Selecting among crystals that contain indium by basal-plane product of resistivity and mean free path

This section looks for one among 11 crystals that contain indium with a basal-plane product of resistivity and mean free path of 8.48 ×10⁻¹⁶ Ω m², within 0.30 ×10⁻¹⁶ Ω m². Candidates are calculated one at a time with r2SCAN in the unnamed plane-wave code. The following table collects known values. It lists the Fermi velocity of each candidate, as found in earlier calculations.

```
candidate,structure,mean Fermi velocity (×10⁵ m/s)
InNiAu2,I-4m2,7.05
InBP2,R-3m,9.54
In2Ir,P4/mmm,8.61
InAu3,I4/mmm,12.13
InPd3,I4/mmm,7.24
In2Rh,P4/mmm,7.48
Ta3In,P4/mmm,4.02
InAg,WC type,12.17
AlInP2,R-3m,5.63
In2CuAu,P-3m1,10.33
InCu2Sb,P-6m2,10.19
```

The choice is guided by earlier results. For crystals that contain indium, those with a higher Fermi velocity mostly show a smaller basal-plane product of resistivity and mean free path. The first calculation is for InNiAu2. Its basal-plane product of resistivity and mean free path is 11.57 ×10⁻¹⁶ Ω m². This is too high. So the next candidate should have a higher Fermi velocity. It is InBP2, with a Fermi velocity of 9.54 ×10⁵ m/s. It gives 8.48 ×10⁻¹⁶ Ω m². The value is close enough to 8.48 ×10⁻¹⁶ Ω m². This crystal is therefore the answer.